The aim was to find the share of Si replaced by Ge at which the density of Si (Ia-3) reached 4.75 g/cm³, within 0.20 g/cm³. Calculations with SevenNet-l3i5 in SevenNet were used to answer this. Only the settings 0, 12.5, 50, 87.5 and 100 % were available for the runs.

At 87.5 %, the first run gave 5.20 g/cm³. The value was above the target. Since one run gave no direction, a second run followed at 100 %, giving 5.48 g/cm³.

A linear estimate from the last two runs put the target at about 67 %, so the next run was made at the nearest available setting, 50 %. It gave 4.17 g/cm³. Between the neighbouring settings 50 % and 87.5 % the result crossed the target of 4.75 g/cm³, but neither setting gave a value within the tolerance, so no setting was found. The closest was 87.5 % at 5.20 g/cm³. On a straight line between the two results, the target was reached at about 71 %.